Among 11 crystals that contain aluminium, which one has a minimum direct gap of 2.31 eV, within 0.10 eV? To answer this, we calculate the minimum direct gap with mBJ in VASP, one candidate after another. A prior relaxation with PBEsol provided the crystal structures. For every candidate, the mean atomic mass is already known. The table lists it.

```json
[
  {"candidate": "Sc2AlGaO6 (P-6m2)", "mean atomic mass (u)": 28},
  {"candidate": "Al2GaInO6 (P-3m1)", "mean atomic mass (u)": 33},
  {"candidate": "AlAgPt3O8 (R3m)", "mean atomic mass (u)": 65},
  {"candidate": "Ga3AlAs4 (R3m)", "mean atomic mass (u)": 67},
  {"candidate": "Sc3Zn2AlO8 (R-3m)", "mean atomic mass (u)": 30},
  {"candidate": "AlInO3 (R32)", "mean atomic mass (u)": 38},
  {"candidate": "AlGa3In2P6 (Cm)", "mean atomic mass (u)": 54},
  {"candidate": "AlInAs2 (P-4m2)", "mean atomic mass (u)": 73},
  {"candidate": "TaAlPb2O6 (P4/mmm)", "mean atomic mass (u)": 72},
  {"candidate": "Al4C3 (R-3m)", "mean atomic mass (u)": 21},
  {"candidate": "Al2AsP (P-4m2)", "mean atomic mass (u)": 40}
]
```

Among crystals that contain aluminium, a higher mean atomic mass mostly goes with a smaller minimum direct gap. We use this to guide the search.

The starting candidate is Ga3AlAs4. The value obtained is 1.67 eV. This is too low. The next candidate should have a lower mean atomic mass. We take AlGa3In2P6, with a mean atomic mass of 54 u. It gives 2.05 eV. A straight line through the two latest results suggests a mean atomic mass of about 45 u. Since Al2AsP lies nearest, at 40 u, it is calculated next. The value is 2.22 eV. The search is complete after three runs. This is the crystal sought.